**Identifying a candidate with the required formation energy among crystals that contain boron**

Among 13 crystals that contain boron, one is sought whose formation energy equals -0.538 eV/atom to within 0.050 eV/atom. Calculations with PBEsol in VASP are made for a single candidate at a time. The candidates and their mean nearest-neighbour distance, as obtained in earlier calculations, are tabulated below.

```
candidate,mean nearest-neighbour distance (Å)
Fe3PtB4 (Pm),1.97
Sc2ZrB6 (R-3m),2.04
AlB2SbN2 (Cm),1.68
Na2AlBC2 (P-6m2),2.13
GaB3Sb2P2 (Cmm2),2.13
Mo6BC3 (Amm2),2.26
UOsB4 (Cmmm),1.96
CoPtB (Fmmm),2.24
AlB4Sb4N (R3m),2.09
Mg3BN3 (P4/mmm),1.76
Sc9In2SnB3 (P-3m1),2.50
NaBCl4 (Cmcm),2.02
InBAsP (Pmn2_1),2.12
```

For crystals that contain boron, previous results indicate that the formation energy is mostly higher where the mean nearest-neighbour distance is larger, and the search makes use of this.

Starting with Na2AlBC2 gives a formation energy of 0.404 eV/atom. Since the result is above the target, Mg3BN3 is chosen next for its smaller mean nearest-neighbour distance of 1.76 Å. Its result is -0.913 eV/atom. Linear estimate from the last two results: mean nearest-neighbour distance about 1.87 Å. Closest remaining candidate: UOsB4, at 1.96 Å. Result: -0.504 eV/atom. That matches the target of -0.538 eV/atom to within tolerance, so this crystal is the one sought, found after three runs.